**Volume per atom of CoCu (WC type) as a function of strain along [11-20] under uniaxial stress**

We search for the strain along [11-20] under uniaxial stress that brings the volume per atom of CoCu (WC type) to 11.045 Å³. The tolerance is 0.006 Å³. All runs use PBEsol in GPAW. Calculations can be done for -1, 0, +1 and +2 % and for no other setting.

The search begins with a run at 0 %, which gives 10.971 Å³. The current value is too low. The next setting follows from physics, because stretching a crystal usually gives it more volume. We choose +2 %. It yields 11.042 Å³. This is within the tolerance of the target, 11.045 Å³. The search ends here, after two runs.